At which pressure does the density of PbTiO3 (P4mm) come to 8.147 g/cm³, within 0.050 g/cm³? Calculations with PBEsol in VASP 6.6.1 answer this. Calculations can be carried out for 0, 2.5, 5, 7.5 and 10 GPa only, and at no other setting.

A first calculation at 0 GPa returns 7.997 g/cm³.

Pressure raises the density. With the value too low, this points to 2.5 GPa as the next setting. Result: 8.267 g/cm³. The results for the adjacent settings 0 GPa and 2.5 GPa enclose 8.147 g/cm³, yet each lies outside the tolerance. The closest result belongs to 2.5 GPa and amounts to 8.267 g/cm³. Joining the two results by a straight line gives an estimate of about 1.4 GPa for the target.